**A wanted mean nearest-neighbour distance among crystals that contain vanadium**

Target: a mean nearest-neighbour distance of 1.91 Å, within 0.02 Å. Candidates: 12 crystals that contain vanadium. I calculate them one by one with PET-OMat-S, in UPET. Known mean atomic mass for all candidates:

| candidate | mean atomic mass (u) |
|---|---|
| ZrTiVN3 (P3m1) | 38.7 |
| VSiC2 (P3m1) | 25.8 |
| ZrVCo6Ge5 (P-6m2) | 66.1 |
| ZrVN2 (Imm2) | 42.5 |
| Sc5VN6 (P-3m1) | 30.0 |
| VCr2 (CdI2 type) | 51.6 |
| V4CN3 (Pm-3m) | 32.2 |
| Ta4VN5 (P-6m2) | 84.5 |
| Ti2V2Si3Ge (Pm) | 44.3 |
| TaV3O8 (Pmmm) | 38.5 |
| Nb4V2C3 (P-3m1) | 56.6 |
| Zr4VN5 (R-3m) | 48.6 |

I rely on a trend seen in earlier results for crystals that contain vanadium: a higher mean atomic mass usually means a larger mean nearest-neighbour distance. First candidate: ZrTiVN3. Result: 2.15 Å. Too high. Moving to a lower mean atomic mass, the next choice is VSiC2 (25.8 u), which yields 1.91 Å. This crystal meets the target. Done after two runs.